The goal is a uniaxial stress of 0.249 GPa for Sn (diamond), within 0.050 GPa. We vary the strain along [001] under uniaxial stress and calculate each setting with GFN1-xTB in tblite. The workflow accepts only -1.6, -0.8, +0.8 and +1.6 % as settings, so the answer has to come from this list.

Starting at +1.6 %, we obtain 0.556 GPa.
The current value is too high. Physics tells us that more stretching needs more tensile stress. On that basis we pick +0.8 % next and get 0.272 GPa.
The result falls within the tolerance, and we stop after two runs.